**Tuning the band gap of MgZnS2 (P-4m2) by biaxial strain in the (001) plane**

Target: band gap of MgZnS2 (P-4m2) equal to 2.497 eV, tolerance 0.005 eV. Variable: biaxial strain in the (001) plane. Method: vdW-DF3-opt2. Program: Quantum ESPRESSO. Runs are available only at the following settings: -0.75, 0, +0.75 and +1.5 %.

The first run is made at 0 % and gives 2.486 eV. The value is too low, and the direction of change is not yet known. A second run at +0.75 % gives 2.428 eV. Direction wrong. Next run on the opposite side, at −0.75 %: 2.498 eV. The search is terminated: the tolerance is satisfied after three runs. An interpolated estimate for reaching exactly 2.497 eV is −0.687 %.